Task: which of 14 mercury-doped crystals has a change in volume per atom of 1.870 %, within 0.100 %? We calculate the change in volume per atom with PBEsol in Quantum ESPRESSO, one candidate at a time. Earlier calculations give the distance to the site's neighbours of each candidate. The table lists them.

```json
[
  {"candidate": "Sc2AlN3", "crystal structure": "Immm", "defect": "Hg-doped, −1.5% biaxial strain in the (001) plane, cell of 30 atoms", "mean distance to neighbours (Å)": 2.32},
  {"candidate": "AlIn5As3P3", "crystal structure": "P3m1", "defect": "Hg-doped, cell of 36 atoms", "mean distance to neighbours (Å)": 2.53},
  {"candidate": "CsAlO2", "crystal structure": "I4_1/amd", "defect": "Hg-doped, −1% biaxial strain in the (001) plane, cell of 32 atoms", "mean distance to neighbours (Å)": 2.17},
  {"candidate": "AuPd", "crystal structure": "R-3m", "defect": "Hg-doped, cell of 32 atoms", "mean distance to neighbours (Å)": 2.83},
  {"candidate": "GaInN2", "crystal structure": "P-4m2", "defect": "Hg-doped, cell of 32 atoms", "mean distance to neighbours (Å)": 2.26},
  {"candidate": "ScAl2InS6", "crystal structure": "R3", "defect": "Hg-doped, cell of 40 atoms", "mean distance to neighbours (Å)": 2.85},
  {"candidate": "GaAlP2", "crystal structure": "P-4m2", "defect": "Hg-doped, cell of 32 atoms", "mean distance to neighbours (Å)": 2.50},
  {"candidate": "AlGaIn2N4", "crystal structure": "I-4", "defect": "Hg-doped, cell of 32 atoms", "mean distance to neighbours (Å)": 2.23},
  {"candidate": "AlGaInP3", "crystal structure": "P3m1", "defect": "Hg-doped, cell of 36 atoms", "mean distance to neighbours (Å)": 2.51},
  {"candidate": "LaTl3", "crystal structure": "Cu3Au type", "defect": "Hg-doped, cell of 32 atoms", "mean distance to neighbours (Å)": 3.36},
  {"candidate": "LiNbO3", "crystal structure": "R3c", "defect": "Hg-doped, cell of 40 atoms", "mean distance to neighbours (Å)": 2.44},
  {"candidate": "BN", "crystal structure": "wurtzite", "defect": "Hg-doped, cell of 36 atoms", "mean distance to neighbours (Å)": 2.00},
  {"candidate": "GaInCu2Se4", "crystal structure": "I-4", "defect": "Hg-doped, cell of 32 atoms", "mean distance to neighbours (Å)": 2.62},
  {"candidate": "AlGaIn3P5", "crystal structure": "R3m", "defect": "Hg-doped, cell of 40 atoms", "mean distance to neighbours (Å)": 2.54}
]
```

This rule holds for mercury-doped crystals in earlier results: if the distance to the site's neighbours is larger, the change in volume per atom is mostly smaller. It guides the search. We start with Hg-doped AlGaInP3. Its change in volume per atom comes out as 0.829 %. This falls short. We try Hg-doped GaInN2, with a smaller distance to the site's neighbours of 2.26 Å. It gives 2.448 %. A linear estimate from the last two results gives a distance to the site's neighbours of about 2.35 Å. Among the crystals left, Hg-doped Sc2AlN3 is nearest, at 2.32 Å. It gives 1.325 %. The search ends here without a match. From the results so far and the search rule, the wanted crystal should have a distance to the site's neighbours between 2.26 Å and 2.32 Å. No untried candidate lies in that range. The closest result was for Hg-doped Sc2AlN3, with 1.325 %.